The target is an electron affinity of 5.93 eV, with a tolerance of 0.09 eV, among 14 sheets that contain chlorine. Each candidate is calculated separately with PBE in GPAW. For each candidate, the band gap from earlier calculations is as follows.

| candidate | band gap (eV) |
|---|---|
| AuCl | 2.2 |
| CdSnCl4 | 3.0 |
| CuAuCl2O4 | 0.9 |
| CaCdCl4 | 4.1 |
| MnCl2 | 1.8 |
| PbBrCl | 2.9 |
| ZnHgCl4 | 2.6 |
| Ca2ZnCl6 | 4.3 |
| MgZnCd2Cl8 | 4.1 |
| ScFeCl6 | 0.9 |
| TiCl3 | 0.0 |
| TiCdBr5Cl | 1.5 |
| GaCl3 | 3.8 |
| CdCl2 | 3.9 |

Earlier results for sheets that contain chlorine show that those with a larger band gap mostly have a smaller electron affinity. That guides the choice of the next candidate.

The search begins with CaCdCl4, which gives 4.00 eV. The last result lies below the target. Going to a smaller band gap, the choice is TiCdBr5Cl with 1.5 eV, giving 5.61 eV. To bring the value up, the next candidate has a smaller band gap: CuAuCl2O4 (0.9 eV). The result is 5.95 eV. That matches the target within the tolerance, so the search stops with this crystal.